Among 13 crystals of space group I4mm I want to find one with a formation energy of -0.515 eV/atom, within 0.100 eV/atom. The formation energy is computed with PBEsol in Quantum ESPRESSO for one candidate after another. I start from the mean nearest-neighbour distance of the candidates, which is known from earlier calculations:

```json
[
  {"candidate": "CoRhRu", "mean nearest-neighbour distance (Å)": 2.5396},
  {"candidate": "HfTiN2O", "mean nearest-neighbour distance (Å)": 1.9209},
  {"candidate": "Mg2HfTiO6", "mean nearest-neighbour distance (Å)": 1.9198},
  {"candidate": "LaScPbO4", "mean nearest-neighbour distance (Å)": 2.1335},
  {"candidate": "CdIrSi3", "mean nearest-neighbour distance (Å)": 2.5098},
  {"candidate": "Ba3TaRhO7", "mean nearest-neighbour distance (Å)": 2.1569},
  {"candidate": "CaLaScO4", "mean nearest-neighbour distance (Å)": 2.0200},
  {"candidate": "SrCaRuO4", "mean nearest-neighbour distance (Å)": 2.0581},
  {"candidate": "Al3CuRu", "mean nearest-neighbour distance (Å)": 2.5553},
  {"candidate": "Sr3NbAlO7", "mean nearest-neighbour distance (Å)": 2.0698},
  {"candidate": "YZnAu", "mean nearest-neighbour distance (Å)": 2.8797},
  {"candidate": "LaMgScO4", "mean nearest-neighbour distance (Å)": 1.9722},
  {"candidate": "TaWMo", "mean nearest-neighbour distance (Å)": 2.7315}
]
```

Earlier results for crystals of space group I4mm show that those with a larger mean nearest-neighbour distance mostly have a higher formation energy. I use this to guide my choice.

I start with LaMgScO4, whose formation energy comes out at -3.041 eV/atom. Too low, then. I move to Al3CuRu, whose mean nearest-neighbour distance is larger at 2.5553 Å, and get -0.422 eV/atom. That is within the tolerance, so this is the crystal I was looking for.